The aim here is to find the share of Se replaced by S at which the lattice parameter b of Ga4Te3Se3 (Cm) equals 3.8290 Å to within 0.0040 Å. The calculations use PBE+D3(BJ) as implemented in GPAW. Calculations are available only at 0, 33.3, 66.7 and 100 %.

The initial run is made at 100 % and gives 3.7530 Å. A value that is too low at the extreme setting of the range leaves only one direction open. The search continued with 66.7 % and obtained 3.7866 Å. A straight line through the last two runs reaches the target at about 25 %. The nearest available setting is 33.3 %, which gives 3.8019 Å. The last step went in the right direction but not far enough, so the next run is made further on, at 0 %. It gives 3.8310 Å. This meets the target 3.8290 Å within the tolerance, and no further run is needed.